Which of 11 crystals of space group R3m has a maximum zone-centre phonon frequency without LO shift of 332 cm⁻¹, within 20 cm⁻¹? The maximum zone-centre phonon frequency without LO shift is calculated for one candidate at a time, with PET-OMAD-S in UPET 0.3.1.

The following table shows the bulk modulus for each candidate, taken from earlier calculations.

<table>
<tr><th>candidate</th><th>bulk modulus (GPa)</th></tr>
<tr><td>CaZnGaPt</td><td>64.4</td></tr>
<tr><td>NiS</td><td>143.2</td></tr>
<tr><td>Y2Sc2InN5</td><td>178.0</td></tr>
<tr><td>Ga5Sb4P</td><td>52.2</td></tr>
<tr><td>TaNbVC2</td><td>230.5</td></tr>
<tr><td>GaIn4SbAs4</td><td>52.6</td></tr>
<tr><td>AlBP2</td><td>104.2</td></tr>
<tr><td>Sc2AlIn2N5</td><td>192.0</td></tr>
<tr><td>In3AgAu2</td><td>73.5</td></tr>
<tr><td>Ga5In2As7</td><td>59.6</td></tr>
<tr><td>MgCdS2</td><td>57.9</td></tr>
</table>

Earlier results for crystals of space group R3m suggest a rule. A higher bulk modulus mostly comes with a higher maximum zone-centre phonon frequency without LO shift. Candidates were chosen with this in mind. The search begins with Y2Sc2InN5, which gives 604 cm⁻¹. The result is above the target. So the next candidate has a lower bulk modulus: AlBP2, at 104.2 GPa. It gives 697 cm⁻¹. The result for AlBP2 goes against the rule of thumb. It lies further from the target. Factors other than the bulk modulus matter as well. The search goes on. Because the last result is too high, the next choice is Ga5Sb4P, a crystal with a lower bulk modulus (52.2 GPa). It gives 335 cm⁻¹. This crystal is therefore the one sought.